The aim is to determine the biaxial strain in the (0001) plane at which the volume per atom of LaPt5 (P6/mmm) reaches 18.24 Å³ to within 0.07 Å³. The question is addressed through calculations with PBEsol in VASP 6.6.1. Runs were possible at -3, -1.5, 0, +1.5 and +3 % only, and the discussion below is confined to these settings.

At +1.5 %, the initial calculation yields a value of 18.62 Å³. At 0 %, the calculation gives 18.25 Å³. This setting was selected because the preceding value was too high and because stretching a crystal usually gives it more volume. The result agrees with the target of 18.24 Å³ to within the tolerance, so no further runs are required.